Finding the pressure that gives VHI (P6_3/mmc) a target maximum atomic spin moment

The aim of this search is to find the pressure at which the maximum atomic spin moment of VHI (P6_3/mmc) reaches 2.72 μB, within 0.01 μB. Each run is an AM05 calculation in SIESTA. The calculations start from structures that were relaxed earlier with PBE. No run can be made at settings other than 0, 2, 4 and 6 GPa.

A first run is made at 0 GPa. It gives 2.76 μB. The first run used the setting at one end of the available range, and its result was too high. Only settings on one side of it remain, so the next run uses 2 GPa, which gives 2.73 μB. This result is within the tolerance, so the search ends here.